Tuning the mean nearest-neighbour distance of Co2CuS4 (spinel) through the biaxial strain in the (001) plane

The question for Co2CuS4 (spinel) is this: at which biaxial strain in the (001) plane does its mean nearest-neighbour distance come to 2.2570 Å, within 0.0004 Å? Calculations with PBE in VASP will tell us. We should keep in mind that runs are possible only at -0.8, 0, +0.8 and +1.6 %.

At 0 %, the first calculation gives a value of 2.2549 Å.

We know that stretching a crystal usually moves its atoms apart. With the current value too low, this points us toward +0.8 %, and the run there gives 2.2559 Å.

Fitting a straight line to the last two points, we expect the target at about +1.68 %, so the next run is at +1.6 %, the nearest available setting. It yields 2.2568 Å.

That falls within the tolerance, so no further runs are needed, and the search is complete after three runs.

For reference, the runs discussed above are gathered in the following table in the order in which they were made.

| strain (%) | mean nearest-neighbour distance (Å) |
|---|---|
| 0 | 2.2549 |
| 0.8 | 2.2559 |
| 1.6 | 2.2568 |